A search through crystals of three elements for a wanted volume per atom

To find the crystal among 11 crystals of three elements whose volume per atom is 20.06 Å³, within 0.70 Å³, the candidates were calculated one by one with MACE at the MACE-MPA-0+D3(BJ) level.

The mean atomic mass of every candidate is already known and is listed in the table below.

| candidate | structure | mean atomic mass (u) |
|---|---|---|
| GaIn3N4 | P6_3mc | 58.8 |
| AlB2N3 | Cmc2_1 | 15.1 |
| Sr2In2O5 | Ima2 | 53.9 |
| HfSn2Se6 | C2/m | 98.9 |
| Ge4SeS7 | P3m1 | 49.5 |
| KLiTe | P4/nmm | 57.9 |
| InAlSb2 | P-4m2 | 96.3 |
| ScHO2 | R-3m | 19.5 |
| W3MoSe8 | P-6m2 | 106.6 |
| InCuO2 | R-3m | 52.6 |
| Sn2SeS3 | P-3m1 | 68.8 |

Since earlier results for crystals of three elements show that a higher mean atomic mass generally comes with a larger volume per atom, this was used as a guide in the search.

Starting with ScHO2, the volume per atom comes out as 10.04 Å³. This is too low, so the next candidate should have a higher mean atomic mass: GaIn3N4, with a mean atomic mass of 58.8 u, which gives 14.57 Å³. A straight line through the last two results puts the target at a mean atomic mass of about 106.4 u. Of the remaining candidates, W3MoSe8 comes closest with 106.6 u, and it gives 20.54 Å³. This is close enough to the target of 20.06 Å³, so this crystal is the one that was sought, found after three runs.